## Screening crystals that contain magnesium for a target Debye temperature

Among 9 crystals that contain magnesium, we seek one with a Debye temperature of 439 K ± 10 K, computing candidates in turn with SevenNet-0 using SevenNet. Known values of mean atomic mass for all candidates are given below.

```
candidate	mean atomic mass (u)
MgFeCo2 (Heusler)	49.5
Mg4Ta2Se9 (P-3c1)	78.0
MgHf2O5 (Cmcm)	57.7
Mg2Sn (antifluorite)	55.8
MgPdO2 (Pmna)	40.7
Cs3Mg3Br7Cl2 (C2/m)	73.5
Mg2GaIn3O8 (R-3m)	42.2
Mg2Zn3O5 (R3m)	32.5
CaLi2MgP2O8 (P-3)	19.2
```

Among crystals that contain magnesium, a higher mean atomic mass has mostly gone with a lower Debye temperature in earlier results, and this guides the search. We start with Mg2Sn, whose Debye temperature comes out as 232 K. This is too low, so a crystal with a lower mean atomic mass follows: Mg2Zn3O5 (32.5 u), giving 442 K. This crystal fulfils the requirement, and the search is complete after two runs.